Task: among 8 crystals that contain cadmium, find one with a transverse speed of sound of 1.96 km/s, within 0.03 km/s. I compute one candidate at a time, using PET-OMAD-S in UPET 0.3.1.

Earlier calculations give the mean nearest-neighbour distance of each candidate:

```
candidate          mean nearest-neighbour distance (Å)
CdIr4 (R-3m)                                      2.70
Mg2CdS3 (I-4m2)                                   2.46
MgCdO2 (P4/mmm)                                   2.26
In2CdS4 (I-4)                                     2.48
Cd2Sn2AsP3 (Pc)                                   2.52
InCdS2Br (C2/m)                                   2.63
Mg2BeCd2Te5 (R3m)                                 2.68
CdSnTeSe (P4/mmm)                                 2.92
```

Among crystals that contain cadmium, a larger mean nearest-neighbour distance has mostly gone with a lower transverse speed of sound in earlier results. This guides my choice.

First candidate: Mg2CdS3. Result: 2.37 km/s.

The result is above the target, so the next pick has a larger mean nearest-neighbour distance. That is InCdS2Br, with 2.63 Å, and it gives 1.97 km/s.

So this is the one, and I stop here.